Target: a density of 4.73 g/cm³ for InAlSb2 (P3m1), within 0.01 g/cm³, to be reached by adjusting the biaxial strain in the (0001) plane. Runs use PBE in VASP. Possible settings: -1.2, 0, +1.2 and +2.4 % only.

The first run, at 0 %, gives 4.82 g/cm³. Stretching a crystal usually lowers its density. With the current value too high, that points to +2.4 %, which gives 4.64 g/cm³. The last two runs give a linear estimate of about +1.2 %. Nearest available: +1.2 %, with 4.73 g/cm³. The search ends with this run, as the result lies within the tolerance.